We search 11 crystals of three elements for a band gap of 0.182 eV within 0.030 eV, running PBEsol+D3 in GPAW for one candidate after another. Structures come from an earlier relaxation with PBE+D3(BJ).

The candidates and their known mean atomic masses are listed here.

| candidate | structure | mean atomic mass (u) |
|---|---|---|
| Al4PN3 | P-6m2 | 22.62 |
| SnSeS | P2/m | 76.58 |
| Bi8Se3S | P3m1 | 161.73 |
| Bi3SbTe6 | Cm | 151.43 |
| SbI3Cl8 | P-1 | 65.51 |
| Sb8Se5S7 | Pm | 79.67 |
| Sb4Se3S3 | Pmc2_1 | 82.01 |
| BiSbI6 | R3 | 136.52 |
| Sn2Se3S | Pm | 84.40 |
| GaInS2 | R3m | 62.17 |
| In2SeS | P-6m2 | 85.17 |

Among crystals of three elements, a higher mean atomic mass has mostly gone with a smaller band gap in earlier results. The search uses this to pick candidates.

The first candidate is Bi8Se3S, with a band gap of 0.000 eV. Since the value is too low, we choose BiSbI6, whose mean atomic mass is lower at 136.52 u. The result is 2.070 eV. Joining the last two results by a straight line gives a mean atomic mass of about 159.51 u. Bi3SbTe6, with 151.43 u, is nearest among those left and yields 0.161 eV. The search therefore ends here, with this crystal as the one sought.